Runs with PBEsol in VASP search for the pressure that brings the heat capacity at 300 K of TiAlCu2 (Heusler) to 22.8 J/(K·mol of atoms), within 0.1 J/(K·mol of atoms). The available settings are 0, 4, 8 and 16 GPa, and nothing in between can be run.

At 0 GPa, the first result is 23.6 J/(K·mol of atoms).

Already at an end of the range, the first run gave a value that is too high. That leaves settings on one side only. Next is 8 GPa, which gives 23.2 J/(K·mol of atoms).

A straight line through the last two runs reaches the target near 16.0 GPa. The nearest available setting is 16 GPa, which gives 22.8 J/(K·mol of atoms).

Here the search ends, since the result is within the tolerance.